The target is a band gap of 0.72 eV for Bi3SbSe6 (single layer), with a tolerance of 0.01 eV. The setting varied is the strain along the line at right angles to a shortest lattice vector under uniaxial stress. Each run uses PBE in GPAW 26.7.0. Before these calculations, all structures were relaxed with PBEsol. Calculations are available only at -1, 0, +1 and +2 %.

A first calculation at 0 % yields 0.78 eV.

The value so far is above the target. The direction of change is not yet known. A second run at +1 % gives 0.72 eV.

This is within the tolerance. The search ends here.